The question for this part of the work was at what pressure the lattice parameter a of Sr2TaSnO6 (P4/mmm) comes to 4.0710 Å, within 0.0020 Å. We answered it with MACE-MPA-0 calculations in MACE. Only the settings 0, 1.5, 3 and 4.5 GPa were available for runs, and no values between them have been computed.

We began at 0 GPa and obtained 4.1031 Å.
Since pressure usually shortens the lattice parameters, and the value found so far was too high, the search shifted to 3 GPa, where the result was 4.0697 Å.
The result matches the target of 4.0710 Å within the tolerance, and with two runs made the search was finished.